## Dependence of the density of Zr2SiGeO8 (I-4) on strain along [001] under uniaxial stress

The question is which strain along [001] under uniaxial stress gives Zr2SiGeO8 (I-4) a density of 5.465 g/cm³, allowing 0.004 g/cm³. It is settled by MACE-MPA-0 calculations in MACE 0.3.16. Calculations are available only at the following settings: -3.6, -2.4, -1.2 and 0 %.

At 0 %, the starting point, the result is 5.379 g/cm³. Given that stretching a crystal usually lowers its density, and that the present result is too low, the search continues with -2.4 %. The value there is 5.436 g/cm³. The last two runs, joined by a straight line, point to roughly -3.6 %. -3.6 % is the closest setting available and yields 5.463 g/cm³. With that, the result lies within the tolerance, and the search stops after three runs.